The question is which pressure brings the density of AlIn2Sb2As (Imm2) to 5.85 g/cm³, within 0.02 g/cm³. Calculations with LDA in GPAW 26.7.0 answer it. The set of possible settings is limited to 0, 1.5, 3 and 4.5 GPa.

Starting at 0 GPa yields 5.45 g/cm³. The value so far is too low. It is known that pressure raises the density. This points to 1.5 GPa. The run there gave 5.59 g/cm³. A straight line through the last two results points to roughly 4.3 GPa. The next run uses 4.5 GPa, the nearest setting. It yields 5.84 g/cm³. This is close enough to 5.85 g/cm³. The search is complete.